Which pressure gives GaInAsP (Pmm2) a band gap of 0.32 eV, to within 0.01 eV? WC runs in FLEUR settle this. All calculations use structures relaxed earlier with HSE06. Only the settings 0, 0.5, 1 and 2 GPa are available for runs.

At 0 GPa the first run gives 0.18 eV. An extreme setting was tried first, and its value is too low. The search therefore moves to the remaining side, starting with 0.5 GPa, which yields 0.21 eV. By a straight line through the last two points, the target lies at about 2.33 GPa. 2 GPa is nearest and gives 0.33 eV. That is within the tolerance. The search stops here, after three runs.